To find a crystal with a formation energy of −2.08 eV/atom, within 0.04 eV/atom, among 12 crystals of space group P-6m2, we calculate the formation energy of the candidates one by one, with PBE+D3(BJ) in GPAW. The table below gives the volume per atom of the candidates, as found in earlier calculations.

```
candidate   volume per atom (Å³)
NbVO4                      11.36
WSnSe2S2                   20.68
PtTeS                      20.47
MoSnS4                     19.40
GaAuSe2                    26.84
PtMoSe4                    20.01
MoSnTe2Se2                 23.86
WSnSe4                     22.25
TiTaSe2S2                  19.89
TiTeSe                     23.18
VMo3S8                     17.06
ScNbTe2Se2                 24.61
```

Earlier results for crystals of space group P-6m2 show that those with a larger volume per atom mostly have a higher formation energy, and this guides the choice.

First we calculate TiTeSe and obtain −0.77 eV/atom. That is too high, so we turn to a crystal with a smaller volume per atom: VMo3S8, whose volume per atom is 17.06 Å³. It gives −1.01 eV/atom. We are above the target, so we move to a smaller volume per atom and take NbVO4 (11.36 Å³). The result is −2.08 eV/atom. So this is the crystal in question, and no further candidates need to be checked.